Choice of pressure for a required mean nearest-neighbour distance in PdPt5SiGe2 (Amm2)

The mean nearest-neighbour distance of PdPt5SiGe2 (Amm2) depends on the pressure. Target: 2.4848 Å, tolerance 0.0010 Å. Each run is a PBEsol calculation in CP2K. The calculations cover 0, 3, 6 and 9 GPa. No other settings are available.

Run 1 at 3 GPa gives 2.4917 Å.

The value so far is too high. Since pressure usually brings the atoms closer together, the next setting is 6 GPa. It gives 2.4852 Å.

The target was 2.4848 Å. This result is within the tolerance, so the search stops.